This search went through 15 crystals that contain oxygen to find one with a volume per atom of 12.323 Å³, within 0.400 Å³, with the volume per atom obtained for each candidate in turn from PBEsol calculations in VASP.

The following table lists the mean atomic mass, already known for each candidate.

| candidate | mean atomic mass (u) |
|---|---|
| SnPbBi2Cl2O4 (Amm2) | 87.88 |
| La4SeSO4 (P2/m) | 73.07 |
| ScGaO3 (I4/mcm) | 32.54 |
| Zr2GaAuO6 (Pmm2) | 54.51 |
| InAg7O4 (R-3m) | 77.83 |
| ZrHfTi2O8 (I-4m2) | 41.12 |
| Hf2TiSi3O12 (P2) | 37.84 |
| BaGeCO (R3m) | 59.49 |
| Sr2SeSO2 (R3m) | 53.04 |
| LiTaO3 (P6_322) | 47.18 |
| TaInGe2O6 (P4/mmm) | 53.70 |
| LuPO4 (P6_422) | 44.99 |
| Ni4SiGeO8 (F-43m) | 33.11 |
| Ba2LaRuO6 (R-3) | 61.06 |
| CsInMo2O8 (P-3m1) | 47.30 |

For crystals that contain oxygen, earlier results had shown that the mean atomic mass and the volume per atom mostly rose together, with a higher mean atomic mass giving a larger volume per atom. We relied on this when choosing. The calculation for the first candidate, LuPO4, gave 13.626 Å³. Because the last result was too high, ZrHfTi2O8, with a lower mean atomic mass of 41.12 u, was calculated next and gave 12.085 Å³. This was the crystal in question, found after two runs.